Determination of the biaxial strain in the (001) plane at which MgZn3Te4 (Amm2) attains a prescribed minimum direct gap

This problem asks for the biaxial strain in the (001) plane that brings the minimum direct gap of MgZn3Te4 (Amm2) to 1.68 eV, within 0.01 eV. Each run is an r2SCAN calculation in VASP 6.6.1. Runs are possible at -0.75, 0, +0.75 and +1.5 %, and at no intermediate or other setting.

A first run is made at 0 %. It gives 1.79 eV. The result lies above the target, and one run alone does not indicate the direction of change. A second run at -0.75 % gives 1.80 eV. The change was in the wrong direction. A run on the other side, at +1.5 %, yields 1.68 eV. This lies within the tolerance of the target value, and no further runs are needed.

The following table records each of the runs described above, in the order in which they were made.

| strain (%) | minimum direct gap (eV) |
|---|---|
| 0 | 1.79 |
| -0.75 | 1.80 |
| 1.5 | 1.68 |